### Adjusting uniaxial strain along z to bring GaSb (zinc blende) to a target shortest interatomic distance

Question: at which uniaxial strain along z does the shortest interatomic distance of GaSb (zinc blende) reach 2.641 Å, within 0.002 Å? I answer it with LDA calculations in the unnamed plane-wave code. I can only run the calculations at -3, -2.5, -2, -1.5, -1, -0.5, 0, +0.5, +1, +1.5, +2, +2.5 and +3 %.

At -0.5 % the first run gives 2.615 Å.
Stretching a crystal usually moves its atoms apart. With the current value too low, that points me to 0 %, and the run there gives 2.619 Å.
Right direction, too small a step. Next run at +0.5 %: 2.624 Å.
Drawing a straight line through the last two results, I expect the target near +2.20 %. I run the closest setting, +2 %, and get 2.637 Å.
From a straight line through the last two runs the target should lie at about +2.46 %. At +2.5 %, the closest I can use, I get 2.641 Å.
Close enough to 2.641 Å. I stop the search after five runs.